Dependence of the lattice parameter a of La2HfPbO6 (R-3) on the pressure

At what pressure does the lattice parameter a of La2HfPbO6 (R-3) come to 6.133 Å, within 0.004 Å? To find out, calculations were run with MACE-MPA-0 in MACE 0.3.16. Calculations are available only at the settings 0, 2, 4 and 8 GPa.

At 4 GPa, the first calculation yields 6.165 Å. At this stage the value was too high. It is known that pressure usually shortens the lattice parameters. The search therefore turned to 8 GPa, and the result was 6.135 Å. With 6.135 Å at 8 GPa, the target of 6.133 Å is reached, and the search is complete after two runs.